**Biaxial strain in the (010) plane as a control on the minimum direct gap of ScNbO4 (Cmmm)**

The task was to find the biaxial strain in the (010) plane that brought the minimum direct gap of ScNbO4 (Cmmm) to 2.13 eV, within 0.01 eV. Calculations were done with PBE in VASP. Only the settings -2.4, -1.2, 0, +1.2 and +2.4 % were accessible to the calculations.

The search began at +1.2 %, with a result of 2.17 eV. The result exceeded the target. To find the direction, a second run followed at +2.4 %, which gave 2.13 eV. This met the target of 2.13 eV within the tolerance after two runs in total.